The target is a shear modulus of 90.0 GPa with a tolerance of 3.0 GPa, among 13 crystals of four elements. Calculations use LDA in VASP 6.6.1, one candidate at a time.

Each candidate's mean nearest-neighbour distance is already available from earlier calculations, as shown here.

```
candidate    structure  mean nearest-neighbour distance (Å)
Al2GaSbP2         P3m1                                 2.39
Sc2AlInO6           R3                                 1.96
Al2In2SbAs3       Amm2                                 2.53
Sc2AlGaO6        P-6m2                                 1.92
BaGaO2F         P4/mmm                                 2.12
Zn2HgSeS2           Cm                                 2.35
Li2TaSbO6           R3                                 1.95
CdHgTeSe          P3m1                                 2.66
AlGa3SbAs3        Pmm2                                 2.47
K2TaNbS6        P4/mmm                                 2.58
SnPbBi2O6           R3                                 2.17
NaLaTi2O6         Pmm2                                 2.06
Li5ScTeN2       P4/mmm                                 2.09
```

In earlier results on crystals of four elements, the shear modulus was mostly lower for those with a larger mean nearest-neighbour distance. This trend guides the choice.

1. The first candidate is AlGa3SbAs3, with a shear modulus of 40.2 GPa.
2. To raise the value, the next choice has a smaller mean nearest-neighbour distance: BaGaO2F, with 2.12 Å, giving 88.9 GPa.

BaGaO2F gives 88.9 GPa and thus meets the target of 90.0 GPa.